The task was to find the pressure at which the lattice parameter c of ZnCdTe2 (R3m) reached 22.1110 Å, within 0.0200 Å. This was answered with calculations using PBE in VASP. The available settings were 0, 0.5, 1 and 2 GPa, and no runs were made at other values.

We started at 0 GPa, which gave 22.2709 Å.

The result was too high, and it is known that pressure usually shortens the lattice parameters. The search therefore moved to 0.5 GPa, which gave 22.1845 Å.

A linear estimate from the last two runs put the target at about 0.93 GPa, so we ran at 1 GPa, the closest setting available. It gave 22.1050 Å.

That result was close enough to 22.1110 Å, so the search stopped after three runs.